For Ga3InAsN3 (P3m1), the task is to find the strain along [0001] under uniaxial stress at which the mean nearest-neighbour distance comes to 2.0335 Å, give or take 0.0005 Å. The runs were done with PBEsol in VASP. Since the calculations can only be done at -1.2, 0, +1.2 and +2.4 %, the question really comes down to which of these settings gets closest.

A first run at 0 % gives 2.0362 Å.

The current result is too high, and stretching a crystal usually moves its atoms apart. Putting those two together, the next setting to try was -1.2 %. It gave 2.0334 Å.

That is close enough to 2.0335 Å, so no further runs were needed.